Which biaxial strain in the (001) plane brings the density of NiCu2Sn (Pmmn) to a set value?

We look for the biaxial strain in the (001) plane that brings the density of NiCu2Sn (Pmmn) to 9.39 g/cm³, with a tolerance of 0.02 g/cm³. Each run uses PBEsol in VASP. For this task, you pick your runs from 0, +1.5, +3 and +4.5 % and from nothing else.

The search begins at 0 %, which gives 9.53 g/cm³.

So far the result is too high. We know that stretching a crystal usually lowers its density. This tells us which side to search, and the next run uses +3 %, which gives 9.29 g/cm³.

Drawing a straight line through the last two results puts the target near +1.7 %. The run at +1.5 %, the nearest setting, gives 9.40 g/cm³.

This lies within the tolerance, so the search stops.